# Which of the crystals of space group R3 has the wanted maximum zone-centre phonon frequency without LO shift

The task: among 9 crystals of space group R3, find one with a maximum zone-centre phonon frequency without LO shift of 555.82 cm⁻¹, within 4.00 cm⁻¹. Each candidate is calculated in turn with SevenNet-0+D3(BJ) in SevenNet.

We start from earlier calculations. They give the following bulk modulus for the candidates.

\begin{tabular}{lr}
\hline
candidate & bulk modulus (GPa) \\
\hline
In3BiO6 & 135.7 \\
Zn2GeSnO6 & 160.4 \\
MgHf2ZnO6 & 158.2 \\
Mg2TiSiO6 & 175.5 \\
LuIn3O6 & 155.5 \\
Sc2I3Br3 & 11.3 \\
LaGa2BiO6 & 139.7 \\
VCr2AlO6 & 202.9 \\
MgZnSn2O6 & 151.5 \\
\hline
\end{tabular}

We can use a trend here. Earlier results for crystals of space group R3 show that the maximum zone-centre phonon frequency without LO shift is mostly higher where the bulk modulus is higher. This points to the next candidate. For Zn2GeSnO6, the first candidate, the calculation gives 621.95 cm⁻¹. Too high. We move to a lower bulk modulus and pick In3BiO6 (135.7 GPa). The result is 557.39 cm⁻¹. It meets the tolerance. This crystal is the answer, found after two runs.